**Finding the pressure that gives SrTiO3 (cubic perovskite) a wanted band gap**

Here we search for the pressure that gives SrTiO3 (cubic perovskite) a band gap of 1.96 eV, within 0.01 eV, using PBE in Quantum ESPRESSO. Keep in mind that runs can be done at 0, 4, 8, 12 and 16 GPa and nowhere in between.

At 0 GPa, the first result is 1.84 eV. The first result, taken at an end of the range, was too low. That leaves settings on one side only, so we go on with 8 GPa, which yields 1.92 eV. A linear estimate from the last two runs points to about 12.0 GPa, so we run at 12 GPa, the closest setting, and get 1.96 eV. The result is within the tolerance, so no more runs are needed. The search took three runs.